The aim is a volume per atom of 19.345 Å³ for CdCu2Sn (P-6m2), within 0.010 Å³, by changing the biaxial strain in the (11-20) plane. Each setting was calculated with PBE, using VASP 6.6.1. One thing to be aware of is that the setting cannot be varied freely. Runs are possible at -1.2, 0, +1.2 and +2.4 % and at no other values.

I started at 0 %, which gives 19.229 Å³.

The current result is too low, and stretching a crystal usually gives it more volume. Putting those two together, the next setting to try was +2.4 %. It gave 19.342 Å³. That is close enough to 19.345 Å³, so no further runs were needed.